Setting the width of the top valence band of Ba2TiO4 (P4/mmm) through the choice of pressure

Calculations with r2SCAN+rVV10 in the unnamed plane-wave code determine at which pressure the width of the top valence band of Ba2TiO4 (P4/mmm) reaches 0.69 eV within 0.02 eV. Calculations are available only at 0, 0.3, 0.7, 1.5, 5, 7.5 and 10 GPa.

At 0.7 GPa, the first run yields 0.32 eV. The result is below the target. To find the direction, a second run is made at 0.3 GPa, which gives 0.29 eV. A linear estimate from the last two runs puts the target at about 5.63 GPa. The nearest setting available is 5 GPa, which gives 0.53 eV.

From a straight line through the last two results, the target lies at about 8.13 GPa. We run at 7.5 GPa, the nearest setting available, and obtain 0.61 eV. A straight line through the last two runs reaches the target at about 10.00 GPa. The nearest available setting, 10 GPa, gives 0.69 eV. At 10 GPa, the result of 0.69 eV meets the target. The search took five runs.